## Locating a prescribed work function within a set of films that contain zirconium

Out of 9 films that contain zirconium, one is sought whose work function equals 3.830 eV within 0.030 eV. The work function is computed candidate by candidate with PBE in Quantum ESPRESSO.

The table below lists the mean nearest-neighbour distance for each candidate. These values come from earlier calculations.

```
candidate          crystal structure                     film  mean nearest-neighbour distance (Å)
ZrHfTi2N4(11-20)                R-3m                    4.7 Å                                2.098
Zr2TiC3(001)                    Immm                   14.6 Å                                2.226
Zr2HfTi2N5(110)               I4/mmm                    6.7 Å                                2.149
Zr2CS(11-20)                P6_3/mmc                    8.6 Å                                2.335
ZrHfNi2(010)                       –  10 Å, Hf at the surface                                2.638
Zr2NiPtSn2(11-20)                R3m                    6.7 Å                                2.630
ZrHf2Si3(001)                      –   8 Å, Zr at the surface                                2.559
Zr2Ti3N5(100)                   C2/m                    4.5 Å                                2.001
ZrNiSi2(010)                  Pmn2_1                   17.2 Å                                2.447
```

Earlier work on films that contain zirconium links the mean nearest-neighbour distance to the work function. Where the mean nearest-neighbour distance is larger, the work function is mostly larger as well. This guides the selection.

For the first candidate, Zr2CS(11-20), the work function is 3.229 eV.

The target lies above this value. The next crystal should have a larger mean nearest-neighbour distance, and Zr2NiPtSn2(11-20), at 2.630 Å, is chosen. Its result is 4.218 eV.

The last two results define a straight line that meets the target at a mean nearest-neighbour distance near 2.514 Å. The candidate ZrHf2Si3(001), with 2.559 Å, comes closest. The calculation gives 3.850 eV.

This crystal meets the target of 3.830 eV within the tolerance. Three runs were needed in total.